Worked example: choosing from films with (001) faces that contain indium by work function

Which of 10 films with (001) faces that contain indium has a work function of 3.1 eV, to within 0.1 eV? The work function is calculated with PBE in VASP 6.6.1, one candidate at a time. We begin with the mean nearest-neighbour distance of each candidate, known from previous calculations and set out below.

| candidate | crystal structure | film | mean nearest-neighbour distance (Å) |
|---|---|---|---|
| SrIn2Pt(001) | Cmcm | 16.0 Å | 2.89 |
| In2Au5(001) | – | 12 Å, In at the surface | 2.91 |
| InCuHg2P2(001) | – | 7 Å, Hg at the surface | 2.83 |
| InCuAu(001) | Cmcm | 6.8 Å | 2.74 |
| NaIn(001) | Fd-3m | 5.6 Å | 3.26 |
| Lu2In3N5(001) | Immm | 8.3 Å | 2.30 |
| In3B2P5(001) | – | 14 Å, B at the surface | 2.34 |
| InAg2(001) | – | 7 Å, Ag at the surface | 2.91 |
| AlIn2(001) | – | 14 Å, Al at the surface | 3.20 |
| Al2In3P5(001) | – | 14 Å, Al at the surface | 2.59 |

Earlier results for films with (001) faces that contain indium show that those with a larger mean nearest-neighbour distance mostly have a smaller work function. We use this to guide the choice.

The search opens with AlIn2(001), which gives 4.3 eV. Since the value is too high, we choose NaIn(001), with a larger mean nearest-neighbour distance of 3.26 Å, and obtain 3.1 eV. So this is the crystal we were seeking, and no further candidates need be examined.